## Al4RuMo (Cmmm): the thickness of a film with (010) faces needed for a target density of states near the Fermi level

This search finds the thickness of a film with (010) faces that gives Al4RuMo (Cmmm) a density of states near the Fermi level of 0.61 states/eV per atom, within 0.01 states/eV per atom. Each run is an LDA (VWN) calculation in FLEUR. The crystal structures were relaxed beforehand with PBEsol. Calculations are available only at 4.2, 8.5, 12.7 and 16.9 Å.

A first calculation at 4.2 Å returns 0.16 states/eV per atom. The opening run, at an extreme setting, gave too low a value. That leaves settings on a single side. Next is 12.7 Å, with a result of 0.62 states/eV per atom. This matches the target within the tolerance. The search ends here, after two runs.